Among 15 crystals of space group I-42m, one with an elastic constant C13 of 47.3 GPa, to within 1.0 GPa, is sought. Each candidate is calculated in turn with MACE-MPA-0 in MACE.

Below is the mean nearest-neighbour distance of each candidate, taken from earlier calculations.

```
candidate,mean nearest-neighbour distance (Å)
In2CdGeBi4,2.8496
In2CdGeP4,2.4466
Cu3PTe4,2.5677
BeCdPb2As4,2.4446
HfZnCu2Se4,2.4687
In2CdGeAs4,2.5602
Mg2ZnHgTe4,2.7540
CaCu2SnSe4,2.5339
Ca2GaCuTe4,2.7809
AlCu2AgTe4,2.6217
ZnAu2SnTe4,2.7399
MnCu2PbS4,2.3232
GaInAg2S4,2.4103
In2CdGeSb4,2.7508
MgBe3O4,1.7114
```

Earlier data on crystals of space group I-42m show that the elastic constant C13 is mostly lower where the mean nearest-neighbour distance is larger. This holds for crystals of space group I-42m and directs the search. For Ca2GaCuTe4, the first candidate, the elastic constant C13 comes out as 27.8 GPa. The result falls short of the target. Cu3PTe4, whose mean nearest-neighbour distance is smaller at 2.5677 Å, follows and gives 40.0 GPa. The last two results, joined by a straight line, point to a mean nearest-neighbour distance of about 2.4401 Å. BeCdPb2As4, at 2.4446 Å, is the closest left and gives 46.0 GPa. By a straight line through the two latest results, the target lies near a mean nearest-neighbour distance of 2.4179 Å. The nearest remaining candidate is GaInAg2S4, with 2.4103 Å, which gives 47.0 GPa. This crystal satisfies the target, and no further candidates are needed.